Finding a set density among crystals of space group Imm2 that contain tin

Aim: find which of 11 crystals of space group Imm2 that contain tin has a density of 5.30 g/cm³, within 0.10 g/cm³. The density is calculated with PET-OMAD-S in UPET 0.3.1, one candidate at a time. Each candidate's mean atomic mass is already available:

| candidate | mean atomic mass (u) |
|---|---|
| Si4Ge3Sn3 | 68.6 |
| Si3Sn2C | 55.6 |
| Sn2Pb6SeS7 | 111.5 |
| SiGe5Sn4 | 86.6 |
| Si2SnC3 | 35.2 |
| CsRbSnIBr5 | 95.9 |
| Si3GeSn2 | 65.7 |
| SiGe2Sn3 | 88.2 |
| SiGe3Sn2 | 80.6 |
| Ge4Sn2Pb3C | 116.2 |
| Si3Ge5Sn2 | 68.5 |

For crystals of space group Imm2 that contain tin, earlier results link mean atomic mass and density. A higher mean atomic mass mostly comes with a higher density. The choice below follows this.

Sn2Pb6SeS7 is calculated first. The density is 7.25 g/cm³.

The last result is too high, so the search moves to a lower mean atomic mass. Si3Ge5Sn2 (68.5 u) gives 4.77 g/cm³.

A straight line through the last two results puts the target at a mean atomic mass of about 77.7 u. Closest among those left is SiGe3Sn2 (80.6 u), which gives 5.14 g/cm³.

A linear estimate places the target near a mean atomic mass of 85.8 u. The next candidate is SiGe5Sn4 (86.6 u), the closest of those remaining, with a result of 5.33 g/cm³.

It meets the target of 5.30 g/cm³ within the tolerance. The search stops after four runs.